The question is at which share of Ca replaced by Sr the volume per atom of Ca3AsBr3 (Pm-3m) reaches 34.872 Å³, within 0.300 Å³. Calculations with r2SCAN in VASP 6.6.1 answer it. Calculations are available only at 0, 33.3, 66.7 and 100 %, so the answer must be chosen from these settings.

Starting at 33.3 % gives 31.649 Å³. The value is below the target. As a single point gives no direction, the next run is at 66.7 %, which yields 33.389 Å³.

The last two points, joined by a straight line, meet the target at roughly 95 %. The closest available setting is 100 %, with a result of 34.990 Å³. This meets the target of 34.872 Å³ within the tolerance, and no further runs are needed.

The table that follows gives each run in turn, from first to last.

| share replaced (%) | volume per atom (Å³) |
|---|---|
| 33.3 | 31.649 |
| 66.7 | 33.389 |
| 100 | 34.990 |